Finding a target shear modulus among crystals of space group Pmmm that contain selenium

In this exercise I search 10 crystals of space group Pmmm that contain selenium for a shear modulus of 39.46 GPa, within 0.50 GPa, calculating one candidate at a time with PET-OMat-S in UPET 0.3.1.

Earlier calculations give the mean nearest-neighbour distance for each candidate, as listed here.

<table>
<tr><th>candidate</th><th>mean nearest-neighbour distance (Å)</th></tr>
<tr><td>Mg2Cd2Te3Se</td><td>2.93</td></tr>
<tr><td>Mg3CdTe2Se2</td><td>2.88</td></tr>
<tr><td>Pb4TeSe2S</td><td>3.07</td></tr>
<tr><td>SnPb3TeSe2S</td><td>3.05</td></tr>
<tr><td>CdPb3Te3Se</td><td>3.12</td></tr>
<tr><td>Sc2ZrAs2Se2</td><td>2.70</td></tr>
<tr><td>Sn2Pb2TeSe2S</td><td>3.04</td></tr>
<tr><td>Ge2Sn2TeSe3</td><td>2.95</td></tr>
<tr><td>Cd2Sn2TeSe3</td><td>2.95</td></tr>
<tr><td>Mg3HgTe2Se2</td><td>2.86</td></tr>
</table>

Among crystals of space group Pmmm that contain selenium, earlier results show that a larger mean nearest-neighbour distance mostly comes with a lower shear modulus. So I use the mean nearest-neighbour distance to decide which candidate to try.

I start with Cd2Sn2TeSe3. The calculation gives 23.18 GPa. This is too low, so I take a crystal with a smaller mean nearest-neighbour distance next: Mg3HgTe2Se2, whose mean nearest-neighbour distance is 2.86 Å. It gives 17.70 GPa. The rule of thumb fails for Mg3HgTe2Se2, whose result moved away from the target. Clearly mean nearest-neighbour distance does not decide everything. I continue. Since the value is too low, I move to Sc2ZrAs2Se2, whose mean nearest-neighbour distance is smaller at 2.70 Å. The result is 39.71 GPa. So this crystal is the one I wanted, and I stop here.